At which biaxial strain in the (10-10) plane does the minimum direct gap of ZnS (wurtzite) come to 2.96 eV, within 0.02 eV? Runs with HSE06@PBE in GPAW 26.7.0 were made to find out. Before these calculations, the structures had been relaxed with PBE. Runs were possible only at the following settings: -1, 0, +1 and +2 %.

The run at 0 % came first and gave 3.21 eV. Too high so far. One run alone could not show the direction, and a second was made at -1 %, with 3.26 eV. Since the last step went the wrong way, +2 %, on the opposite side, was tried next. It gave 2.95 eV. That met the target of 2.96 eV within the tolerance, so the search stopped.